For AlB5N6 (P3m1), the task is to find the pressure at which the lattice parameter a comes to 2.6154 Å, give or take 0.0010 Å. The runs were done with PBEsol in VASP 6.6.1. Keep in mind that we can only run the calculations at 0, 3, 6 and 9 GPa, so the answer has to be one of those settings.

A first run at 0 GPa gives 2.6386 Å.

The current result is too high, and pressure usually shortens the lattice parameters. Putting those two together, the next setting to try was 6 GPa. It gave 2.6224 Å.

A straight line through the last two runs reaches the target at about 8.6 GPa. The nearest setting available is 9 GPa, which gives 2.6148 Å.

This result is within the tolerance, which ends the search.